In this exercise, the elastic constant C13 of 13 crystals of space group R3m that contain carbon is calculated one candidate at a time, using PET-OMat-S in UPET, until one comes within 6 GPa of 140 GPa.

Earlier calculations have already provided the formation energy for all the candidates, which are listed here.

| candidate | formation energy (eV/atom) |
|---|---|
| Zr2Nb3C2N3 | -1.12 |
| Ti2NbMoC4 | -0.58 |
| CrWMoC2 | 0.03 |
| HfCrCN | -0.77 |
| Si3GePbC5 | 0.36 |
| ZrTiVC2 | -0.58 |
| TiVMoC2 | -0.51 |
| Ge5Sn2C | 0.31 |
| GeSnC3 | 0.97 |
| ZrCrCN | -0.72 |
| TiCrCN | -0.75 |
| Ge3Sn2Pb2C | 0.50 |
| Si7Ge2C | 0.21 |

In earlier results for crystals of space group R3m that contain carbon, crystals with a higher formation energy have usually had a lower elastic constant C13. The search makes use of this trend.

Our first candidate, Zr2Nb3C2N3, gives 180 GPa.

Since the value is too high, we try ZrCrCN, whose formation energy is higher at -0.72 eV/atom. The result is 142 GPa.

The target of 140 GPa is met within the tolerance, so this is the crystal we wanted.